Crystals that contain gallium with a given maximum zone-centre phonon frequency without LO shift

Which of 10 crystals that contain gallium has a maximum zone-centre phonon frequency without LO shift of 828 cm⁻¹, within 20 cm⁻¹? The maximum zone-centre phonon frequency without LO shift is calculated with MACE-MPA-0 in MACE, one candidate at a time.

The table lists the mean nearest-neighbour distance of every candidate, taken from earlier calculations.

| candidate | structure | mean nearest-neighbour distance (Å) |
|---|---|---|
| Ga7BiAs3N3 | R3m | 2.192 |
| GaIn4Sb4As | Cm | 2.726 |
| LuGaPb | Imma | 2.918 |
| La2AlGa3Ni2 | Amm2 | 2.644 |
| TaGaO4 | I4_1/amd | 1.862 |
| Sr3NbGaO7 | I4mm | 2.111 |
| AlGaS3 | Cm | 2.311 |
| YSc6GaN8 | Pmm2 | 2.234 |
| MnGa2Mo | P2_1/m | 2.601 |
| LaAl2Ga5O12 | R3 | 1.950 |

The candidates are crystals that contain gallium. Earlier results for crystals that contain gallium indicate that a larger mean nearest-neighbour distance mostly comes with a lower maximum zone-centre phonon frequency without LO shift, and this guides which candidate is tried. First candidate: Sr3NbGaO7, giving 716 cm⁻¹. The next candidate, LaAl2Ga5O12, has a smaller mean nearest-neighbour distance of 1.950 Å and gives 729 cm⁻¹. The result falls short of the target. Next is TaGaO4, whose mean nearest-neighbour distance is smaller at 1.862 Å, and it gives 904 cm⁻¹. Search result: none. The expected mean nearest-neighbour distance lies between 1.862 Å and 1.950 Å, according to the search rule and the values computed so far. None of the untried candidates has a mean nearest-neighbour distance in this range. The closest value, 904 cm⁻¹, belongs to TaGaO4.